### Screening crystals that contain lead for their band gap

The task here is to find, among 8 crystals that contain lead, a crystal whose band gap is 3.97 eV within 0.10 eV. Each candidate is calculated in turn with HSE06 in VASP. The geometries entering these calculations come from an earlier relaxation with PBEsol. As a guide, the following table lists the known mean atomic mass of each candidate.

```
candidate           mean atomic mass (u)
CaTi2PbO6 (Pmm2)                   43.90
BaTi2PbO6 (Amm2)                   53.63
Cs2VPbCl6 (Fm-3m)                  73.67
SrCaPb2O6 (P4/mmm)                 63.81
SiPbSb2 (P3m1)                    119.70
Cs2CdPbI6 (Fm-3m)                 134.68
Pb4Se3S (Pmm2)                    137.22
Ba3Pb2 (P4_32_12)                 165.28
```

For crystals that contain lead, earlier results indicate that the band gap is mostly smaller where the mean atomic mass is higher. The choice of candidates follows this trend.

The search opens with BaTi2PbO6, which gives 3.53 eV.

This is too low, so the next candidate should have a lower mean atomic mass. We take CaTi2PbO6, with a mean atomic mass of 43.90 u, and obtain 3.90 eV.

The result agrees with the target within the tolerance, so the search ends with this crystal.